### Screening crystals that contain sulfur for a given minimum direct gap

Question: which of 13 crystals that contain sulfur has a minimum direct gap of 0.47 eV, within 0.03 eV? The minimum direct gap is calculated with LDA in SIESTA, one candidate at a time.

For every candidate, the mean atomic mass is already known. It is listed below.

```
candidate   structure  mean atomic mass (u)
HfS3           P2_1/m                  68.7
BeHgS2           P3m1                  68.4
Sb2S3            Pnma                  67.9
LiZnAgS2        I-4m2                  48.9
Mg2Cd4SeS5       P3m1                  61.5
ScSb3Te5S         R3m                 108.0
Al3Se2S            Cm                  45.2
ZnHgS2         P6_3mc                  82.5
Pb4Se3S         P-6m2                 137.2
HgPb3S4          R-3m                 118.8
InAgS2            R3m                  71.7
GaTlS2          P-6m2                  84.6
Sc2Ge2S5        P-3m1                  43.9
```

For crystals that contain sulfur, earlier results indicate that the minimum direct gap is mostly smaller where the mean atomic mass is higher. The search uses this to decide which candidate to try.

1. Sc2Ge2S5 is calculated first. It gives 0.79 eV.
2. Above the target. A higher mean atomic mass is needed, so InAgS2 comes next, with 71.7 u. Its result is 0.65 eV.
3. The last two results, joined by a straight line, point to a mean atomic mass of about 107.4 u. ScSb3Te5S, at 108.0 u, is the closest left. It gives 0.38 eV.
4. Too low. Next is a crystal with a lower mean atomic mass, GaTlS2 at 84.6 u. Result: 0.25 eV.
5. For GaTlS2, the value moved the wrong way. The mean atomic mass is not the only factor. The search goes on. Since the result is too low, we moved to a lower mean atomic mass and calculated ZnHgS2 (82.5 u), obtaining 0.48 eV.

This is the crystal searched for. The search ends.